# Looking for the right band gap among films that contain zinc

Calculations with PBEsol in GPAW 26.7.0 are made one candidate at a time, to find which of 12 films that contain zinc has a band gap of 1.360 eV, within 0.100 eV. Each candidate's mean nearest-neighbour distance has been calculated before, and the values are listed below.

```
candidate        crystal structure                    film  mean nearest-neighbour distance (Å)
ZnO(110)                 rock salt                   9.1 Å                               2.0425
ZnAu2Pd3(11-20)                  –  8 Å, Zn at the surface                               2.6291
CdZnS2(11-20)                  R3m                   7.9 Å                               2.3273
Ta2ZnO6(100)              P4_2/mnm                   7.1 Å                               1.8915
ZnTe(10-10)                 P6_3mc                  11.1 Å                               2.5660
CaZn2Ge2(100)               P4/nmm                   6.3 Å                               2.6289
MgZnSe2(110)                 I-42d                   4.1 Å                               2.4004
ZnHgSeS(11-20)                P3m1                   6.0 Å                               2.3772
ZnCd3Se2S2(010)                 Cm                   4.1 Å                               2.3811
Zn5HgTe6(010)                   Cm                  19.5 Å                               2.6186
LiZn(110)                CsCl type                  17.2 Å                               2.6486
K4ZnAsP(11-20)                 R3m                   8.5 Å                               2.7740
```

Previous results offer a hint for films that contain zinc: where the mean nearest-neighbour distance is larger, the band gap is mostly smaller. The first candidate is Zn5HgTe6(010), and its band gap comes out as 1.180 eV. To bring the value up, a crystal with a smaller mean nearest-neighbour distance is chosen: ZnTe(10-10), at 2.5660 Å. It gives 1.310 eV. This crystal fits, and the search ends here.